Among 12 crystals that contain gallium, I looked for one with a bulk modulus of 198.08 GPa, within 5.00 GPa, calculating one at a time with PET-OMat-S in UPET. The table below collects the formation energy of the candidates from earlier calculations.

| candidate | formation energy (eV/atom) |
|---|---|
| Ga3In4AsP6 (R3m) | -0.27 |
| YScGaAu (F-43m) | -0.70 |
| AlGa2In3N6 (P3m1) | -0.31 |
| Ga4AsP3 (Cm) | -0.39 |
| Ga3In4P7 (R3m) | -0.28 |
| Al2Ga3Sb2P3 (R3m) | -0.27 |
| YScGa2N4 (P2/m) | -0.88 |
| Ga5SbAs4 (R3m) | -0.27 |
| AlGa4InSb6 (Cm) | -0.13 |
| Sc2GaN3 (P-3m1) | -1.30 |
| AlGa4In3Sb8 (Pm) | -0.12 |
| Sc4GaPt3 (R-3m) | -1.07 |

Earlier results for crystals that contain gallium show that those with a higher formation energy mostly have a lower bulk modulus, so I used that to guide the choice.

I started with AlGa4In3Sb8, which gave 41.02 GPa. To bring the value up, I chose Sc4GaPt3, with a lower formation energy of -1.07 eV/atom, and it gave 119.73 GPa. Since the result was too low, I moved to a crystal with a lower formation energy, Sc2GaN3 (-1.30 eV/atom), and got 197.19 GPa. That puts it within the tolerance, so I stopped the search with this crystal.